We are looking for a crystal among 13 crystals of four elements with a minimum direct gap of 3.261 eV, give or take 0.200 eV. Each candidate is calculated in turn with WC in SIESTA 5.4.2.

Earlier calculations give the formation energy for each candidate:

```
candidate           formation energy (eV/atom)
BiSbAs2O10 (P-1)                        -0.962
ZnCdSn2O6 (R3)                          -1.625
NaSc2AuO4 (C2/m)                        -2.622
Ba2TiSiO6 (Fm-3m)                       -3.212
Y2ScAlO6 (R3)                           -3.591
Lu2ScAlO6 (C2/m)                        -3.522
Ga5InAs3P3 (P3m1)                       -0.295
ZnCdSnO4 (Imma)                         -1.443
Zr2HfTiS8 (P-42m)                       -1.508
ScGaCu2O4 (P-3m1)                       -1.956
RbKBi2F8 (P2/m)                         -2.772
Ba3ZrTi2O9 (Cmmm)                       -3.498
Li2HgSiSe4 (I-42m)                      -0.772
```

For crystals of four elements, earlier results suggest that the formation energy and the minimum direct gap tend to move in opposite directions: a higher formation energy mostly means a smaller minimum direct gap. That guides which candidate to try.

Our first calculation is for Y2ScAlO6. The result is 4.647 eV. That is too high, so we pick a crystal with a higher formation energy next: RbKBi2F8, whose formation energy is -2.772 eV/atom. It gives 4.514 eV. Too high, so the next candidate should have a higher formation energy. We take ScGaCu2O4 (-1.956 eV/atom) and get 1.500 eV. A straight line through the last two results puts the target at a formation energy of about -2.433 eV/atom. Of the candidates left, NaSc2AuO4 comes nearest (-2.622 eV/atom), and it gives 2.834 eV. After four runs, the search ends without a hit. The results and the search rule point to a formation energy between -2.772 eV/atom and -2.622 eV/atom for the crystal we are after, and no candidate left on the list sits there. Closest result: NaSc2AuO4, with 2.834 eV.